Using Quantum ESPRESSO 7.5 with BLYP, I searched for the pressure at which the minimum direct gap of MgGeO3 (R32) comes to 3.080 eV, within 0.020 eV. The geometries used here were relaxed with PBE first. The settings we could run are 0, 2, 4 and 8 GPa. Nothing in between was computed.

The first calculation, at 8 GPa, gives 3.276 eV.
The value from the first run is too high, and that run used the end setting of the range. So the only settings worth trying are on the opposite side. With 4 GPa the result is 3.093 eV.
Good enough. The search ends here, after two runs in total.